Which of these 9 crystals that contain aluminium has a maximum zone-centre phonon frequency without LO shift of 546.09 cm⁻¹, within 20.00 cm⁻¹? To find out, we calculate the maximum zone-centre phonon frequency without LO shift candidate by candidate, with SevenNet-0 in SevenNet 0.13.0.

The table below summarizes the mean nearest-neighbour distance of each candidate, taken from earlier calculations.

| candidate | mean nearest-neighbour distance (Å) |
|---|---|
| CaZrAl2Se6 (I-42m) | 2.603 |
| Al5GaAs2N4 (P31m) | 1.995 |
| Al2Ga2SnO8 (C2/m) | 1.887 |
| Al3In5P8 (R3m) | 2.466 |
| Al5SbAs2P2 (R3m) | 2.434 |
| AlIn6As7 (I-4m2) | 2.640 |
| Zn3AlAg3Sn (Pm) | 2.724 |
| LuSc3Al2Ga2O12 (R3) | 1.958 |
| AlFeCo2 (Heusler) | 2.470 |

For crystals that contain aluminium, earlier results suggest a simple trend: the mean nearest-neighbour distance and the maximum zone-centre phonon frequency without LO shift tend to move in opposite directions, so a larger mean nearest-neighbour distance mostly means a lower maximum zone-centre phonon frequency without LO shift. We let this trend guide the search. The calculation for CaZrAl2Se6 comes first and gives 323.40 cm⁻¹. This is too low, so we turn to a crystal with a smaller mean nearest-neighbour distance: Al5GaAs2N4, whose mean nearest-neighbour distance is 1.995 Å. It gives 605.73 cm⁻¹. Since the value is too high, the next candidate should have a larger mean nearest-neighbour distance. We take Al5SbAs2P2, with 2.434 Å, which gives 398.34 cm⁻¹. At this point the search has found no crystal that fits. The wanted mean nearest-neighbour distance should lie between 1.995 Å and 2.434 Å, as the results and the guiding rule indicate, and no candidate left to try lies in that range. Across three runs, the closest value was 605.73 cm⁻¹, for Al5GaAs2N4.